PBE calculations in VASP are used to find the pressure at which the lattice parameter a of MgSiN2 (I-42d) equals 4.5949 Å to within 0.0020 Å. Runs are available at 0, 2.5, 5 and 7.5 GPa and at no other settings.

At 0 GPa, the starting point, the calculation yields 4.6233 Å. The value obtained so far is too high. Since pressure usually shortens the lattice parameters, the next run uses 2.5 GPa, which gives 4.6077 Å. Fitting a straight line through the last two runs, we expect the target near 4.6 GPa. The closest setting available is 5 GPa, and there the result is 4.5941 Å. With this result inside the tolerance, we stop after three runs.